# Screening crystals of space group C2/m by mean nearest-neighbour distance

We want a crystal among 11 crystals of space group C2/m whose mean nearest-neighbour distance is 2.56 Å to within 0.03 Å. Each candidate is calculated separately with PET-OMAD-S in UPET. The candidates and their known mean atomic masses:

```
candidate	mean atomic mass (u)
Ag2SbPS4	62.1
BiSbTe4	140.2
Si3Ge2	45.9
SiSn3O8	42.7
Zr5HfN6	59.9
Zr4CuAg	89.4
Tl2PbSe3	142.1
CsRbCu2S4	59.2
Ti2W3	129.5
GeSn2Se4	89.4
Mg2ZnO3	27.0
```

The choice follows a trend from earlier results for crystals of space group C2/m: where the mean atomic mass is higher, the mean nearest-neighbour distance is mostly larger as well.

For GeSn2Se4, the first candidate, the calculated mean nearest-neighbour distance is 2.73 Å. The value is too high. Moving to a lower mean atomic mass, we take Zr5HfN6, whose mean atomic mass is 59.9 u, and obtain 2.26 Å. The last result is below the target, so Ag2SbPS4 follows, whose mean atomic mass of 62.1 u is higher. It yields 2.58 Å. That matches the target of 2.56 Å, and the search among the crystals stops here.